Which biaxial strain in the (100) plane gives the wanted volume per atom for SiGeN2O (P2_1)

Question: at which biaxial strain in the (100) plane does the volume per atom of SiGeN2O (P2_1) come to 13.448 Å³, within 0.020 Å³? I answer it with PET-OMat-S calculations in UPET. The available settings are 0, +0.75, +1.5 and +2.25 %, and nothing in between.

First run, at 0 %: 13.169 Å³.

So far the result is too low. I know that stretching a crystal usually gives it more volume. That points to +0.75 %, and there I got 13.306 Å³.

The last two points, joined by a straight line, put the target near +1.53 %. Closest available: +1.5 %. It gives 13.450 Å³.

This is close enough to 13.448 Å³. The search ends after three runs.